# Finding the biaxial strain in the (001) plane at which Rb2S (antifluorite) reaches a given in-plane stress

Using MS2 in GPAW, we search for the biaxial strain in the (001) plane at which the in-plane stress of Rb2S (antifluorite) lies within 0.1 GPa of −0.6 GPa. In this exercise the calculations can be carried out only at the settings -1.6, -0.8, +0.8 and +1.6 %, so the answer must be chosen from among these values.

Starting at −0.8 %, we find −0.3 GPa.

So far the value is too high. Since more stretching needs more tensile stress, the next setting should lie on the side that corrects this, and we therefore try −1.6 %, which gives −0.6 GPa. Since this is close enough to the target of −0.6 GPa, no further runs are needed.